The aim was to find which of 9 crystals of space group Fm-3m has an effective electron mass of 0.52 mₑ to within 0.01 mₑ. Candidates were calculated one after another with CP2K 2026.2 at the PBE level.

The minimum direct gap of each candidate, as known from earlier calculations, is listed in the following table.

| candidate | minimum direct gap (eV) |
|---|---|
| Sr2TaGaO6 | 4.06 |
| K2TaNbO6 | 1.72 |
| SbF3 | 3.26 |
| BaSrZr2O6 | 3.17 |
| K2PtI6 | 0.39 |
| BaSrHf2O6 | 3.65 |
| Li6HgCl8 | 2.48 |
| LaNbPb2O6 | 1.62 |
| TaTlPb2O6 | 2.07 |

Among crystals of space group Fm-3m, a larger minimum direct gap has been found in earlier results to go mostly with a larger effective electron mass, and the selection was guided accordingly.

The first candidate was TaTlPb2O6, for which an effective electron mass of 0.28 mₑ was obtained.

Since the value fell short of the target, BaSrZr2O6, with a larger minimum direct gap of 3.17 eV, was calculated next, yielding 0.48 mₑ.

According to a linear estimate, the target corresponded to a minimum direct gap of about 3.39 eV. The next candidate was SbF3 (3.26 eV), which gave 0.52 mₑ.

This crystal is therefore the one that was sought, and the search was ended.